## Picking one of the crystals of two elements to match a Debye temperature

The aim is to find, among 16 crystals of two elements, one with a Debye temperature of 109.70 K (tolerance 10.00 K). Each candidate is calculated in turn with r2SCAN in VASP. The table lists the volume per atom for each candidate, from previous calculations.

| candidate | structure | volume per atom (Å³) |
|---|---|---|
| PaN | wurtzite | 18.42 |
| VRu | Imma | 13.36 |
| ScNi3 | Cu3Au type | 12.45 |
| PtGe2 | Pnnm | 17.70 |
| GaP | P4_2/mnm | 21.33 |
| ScAs | rock salt | 20.58 |
| TaTe4 | P4/mcc | 30.30 |
| TiB2 | P6/mmm | 8.54 |
| ZrAl3 | Cu3Au type | 17.01 |
| CuI | zinc blende | 27.26 |
| Mg2Pb | antifluorite | 26.48 |
| MgTe | zinc blende | 33.71 |
| HgTe | P3_221 | 32.77 |
| KH | rock salt | 22.67 |
| IrO2 | Pa-3 | 9.82 |
| AgPd3 | Cmmm | 15.49 |

Previous results for crystals of two elements say that a larger volume per atom mostly means a lower Debye temperature, at least within this group. The search relies on that.

1. I started with ScAs. Result: 424.73 K.
2. Too high, so next a crystal with a larger volume per atom: HgTe (32.77 Å³), which gives 111.82 K.

This crystal meets the target within the tolerance. Total: two runs.